We searched for the strain along [110] under uniaxial stress that brings the isotopically pure lattice thermal conductivity at 300 K of SiC (zinc blende) to 510 W/(m K) within 4 W/(m K), using PBEsol in GPAW. We can run at -2, -1, 0, +1 and +2 % and at no other setting.

The first run, at 0 %, gives 547 W/(m K). The value is too high. With only one point, the direction is unclear, so we try -1 %, which gives 553 W/(m K). Wrong direction, so we switch to +1 % on the other side and obtain 510 W/(m K). This lies close enough to the target of 510 W/(m K), and the search is complete after three runs.